### Determination of the biaxial strain in the (0001) plane at which Si6Ge7Sn (R3) attains a prescribed minimum direct gap

The biaxial strain in the (0001) plane at which the minimum direct gap of Si6Ge7Sn (R3) attains 0.97 eV, to within 0.03 eV, is to be determined. For this purpose, calculations are carried out with vdW-DF2 using SIESTA. The crystal structures had been relaxed beforehand with PBEsol. The settings open to calculation are restricted to -1.6, -0.8, 0, +0.8 and +1.6 %.

A first calculation is made at 0 %, giving 1.19 eV.

The value obtained is too high. To establish which way to go, a further run is carried out at +0.8 %, which yields 0.97 eV. The search therefore ends at +0.8 %, whose value of 0.97 eV satisfies the target of 0.97 eV.